### Finding the pressure at which YTaO4 (P-4m2) reaches a target lattice parameter a

This section seeks the pressure that brings the lattice parameter a of YTaO4 (P-4m2) to 3.568 Å, within 0.003 Å. The calculations are done with PW91 in Quantum ESPRESSO 7.5. Only the settings 0, 3, 6 and 12 GPa were available for the runs.

A first run is made at 0 GPa and gives 3.584 Å. It is known that pressure usually shortens the lattice parameters. With the present value too high, the next run therefore uses 6 GPa, which yields 3.555 Å. According to a linear estimate from the last two runs, the target lies near 3.3 GPa. The closest available setting, 3 GPa, gives 3.569 Å. Reaching 3.569 Å at 3 GPa, the run meets the target of 3.568 Å. The search took three runs.